This part of the data set records a search for the biaxial strain in the (001) plane that brings the volume per atom of AlGa2N3 (Imm2) to 11.374 Å³, to within 0.007 Å³, using calculations with rev-vdW-DF2 in VASP 6.6.1. Calculations in this data set can be run only at 0, +0.5, +1 and +1.5 %, and no intermediate settings are available.

The search begins at 0 %, where the result is 11.226 Å³. The result up to here was too low. Given that stretching a crystal usually gives it more volume, the appropriate next setting was +0.5 %, and it gave 11.278 Å³. According to a linear estimate based on the last two runs, the target is reached at about +1.42 %. The nearest available setting is +1.5 %, where the result is 11.376 Å³. That result lies close enough to the target of 11.374 Å³, and no further runs were needed.